For W4Te3Se5 (Cm), the strain along [010] under uniaxial stress that brings the minimum direct gap to 1.02 eV within 0.01 eV was sought through calculations with SCAN in VASP. Prior to these calculations, the structures were relaxed with r2SCAN+D3(BJ). No settings other than 0, +1.2, +2.4 and +3.6 % can be used in the calculations.

A first run was made at 0 % and gave 1.15 eV. Since the first run, at the outermost setting, gave too high a value, only one direction was left open. Accordingly, +1.2 % was examined next, and 1.11 eV was obtained.

By a linear estimate, the target is reached at about +3.9 %. The run at the nearest setting, +3.6 %, yielded 0.99 eV. The results at +1.2 % and +3.6 % bracket the target. At +2.4 %, between them, 1.04 eV was obtained. No setting was found to meet the target. Results for +2.4 % and +3.6 %, which are adjacent among the available settings, enclose 1.02 eV, yet both lie outside the tolerance. Linear interpolation places the target near +2.9 %. The closest result, 1.04 eV, was obtained for +2.4 %.